The aim is to find which of 12 crystals of space group P-4m2 has a band gap of 2.79 eV, within 0.10 eV. The band gap is calculated for one candidate at a time with PBEsol in Quantum ESPRESSO.

The table lists the formation energy of each candidate, taken from earlier calculations.

```
candidate      formation energy (eV/atom)
ZrHfSi2O8                          -2.989
ZrHfGe2O8                          -2.539
Cd2SeS                             -0.586
Mg2CdAsP                           -0.363
Sr3Zr3In2N2                        -0.611
Zr2ZnCuSi4                         -0.604
KYCdN2                             -0.412
Rb4AlGa3O8                         -1.948
Li4Zr2SiGeO10                      -2.650
TiCo3Ir3Mo                         -0.334
CdPbTe2                            -0.193
ZrHfSn2O8                          -2.565
```

The candidates are crystals of space group P-4m2. For such crystals of space group P-4m2, earlier results link a higher formation energy with a smaller band gap in most cases. The choice relies on this link.

Starting with ZrHfSn2O8, the result is 3.19 eV. Since the value is above the target, a crystal with a higher formation energy is chosen next. This is Rb4AlGa3O8 (-1.948 eV/atom), which gives 2.80 eV. The result matches the target of 2.79 eV within the tolerance, so this crystal is the one sought.